Which of 9 crystals of two elements has a refractive index of 3.5, within 0.1? Refractive index is calculated one candidate at a time with PBE+D3(BJ) in the unnamed code. Band gap for each candidate, from earlier calculations:

```
candidate    structure  band gap (eV)
TiCl4             C2/c            2.4
SbI3               R-3            2.0
SiSe2             Ibam            1.5
BAs        zinc blende            1.2
GeF4            I4/mmm            3.8
MoSe2         P6_3/mmc            0.7
MoS2          P6_3/mmc            0.8
WS2           P6_3/mmc            0.9
ZrCl4             C2/c            3.5
```

In earlier results for crystals of two elements, the refractive index is mostly lower when the band gap is larger. This is used to pick candidates. GeF4 first: 1.5. That is too low, so the next candidate has a smaller band gap: WS2, with 0.9 eV. It gives 3.4. This crystal meets the target of 3.5 within tolerance. Search ends.